Films with (11-20) faces that contain ruthenium: picking a crystal with the desired surface energy

The question is which of these 11 films with (11-20) faces that contain ruthenium has a surface energy of 1.53 J/m², within 0.08 J/m². The surface energy is calculated with PBE in VASP 6.6.1, one candidate at a time. The mean nearest-neighbour distance of each candidate is already known from earlier calculations:

| candidate | crystal structure | film | mean nearest-neighbour distance (Å) |
|---|---|---|---|
| MgRuN2(11-20) | R3m | 6.5 Å | 1.900 |
| PdRuSi4(11-20) | R-3m | 6.1 Å | 2.421 |
| AgRu(11-20) | WC type | 4.0 Å | 2.555 |
| LuRuS2(11-20) | R-3m | 5.8 Å | 2.446 |
| NiRu(11-20) | R-3m | 5.2 Å | 2.476 |
| RuMo(11-20) | R-3m | 8.3 Å | 2.594 |
| IrRu(11-20) | R-3m | 4.1 Å | 2.539 |
| Ru(11-20) | hcp | 6.8 Å | 2.583 |
| IrRuSi4(11-20) | R-3m | 6.0 Å | 2.410 |
| Ru2N(11-20) | R-3m | 5.5 Å | 1.881 |
| Ni2Ru2SiGe(11-20) | P3m1 | 8.2 Å | 2.435 |

In earlier results for films with (11-20) faces that contain ruthenium, the mean nearest-neighbour distance and the surface energy mostly rise together. A larger mean nearest-neighbour distance therefore points to a higher surface energy, and that guides the choice.

The search begins with IrRu(11-20), which gives 2.82 J/m². The last result lies above the target. Going to a smaller mean nearest-neighbour distance, the choice is IrRuSi4(11-20) with 2.410 Å, giving 1.18 J/m². Linearly, the last two results point to a mean nearest-neighbour distance near 2.438 Å. The next candidate is Ni2Ru2SiGe(11-20), whose mean nearest-neighbour distance of 2.435 Å is nearest, and it gives 1.55 J/m². That is within the tolerance, so this crystal is the one being looked for.